## Which biaxial strain in the (110) plane brings the volume per atom of C (Ia-3) to a set value

Using Tersoff in LAMMPS, we calculate the volume per atom of C (Ia-3) at several values of the biaxial strain in the (110) plane until it reaches 5.311 Å³, within 0.020 Å³. Here the available settings are -2.4, -1.2, 0, +1.2 and +2.4 %, and results exist for no others.

We begin at 0 % and obtain 5.428 Å³. The result up to now is too high. It is known that stretching a crystal usually gives it more volume, so the setting should be changed in that sense, and we therefore try −2.4 %, obtaining 5.211 Å³. Drawing a straight line through the last two results, we expect the target near −1.3 %. We therefore run at −1.2 %, the closest available setting, and obtain 5.318 Å³. Since this lies within the tolerance of the target value, we stop here, having made three runs in total.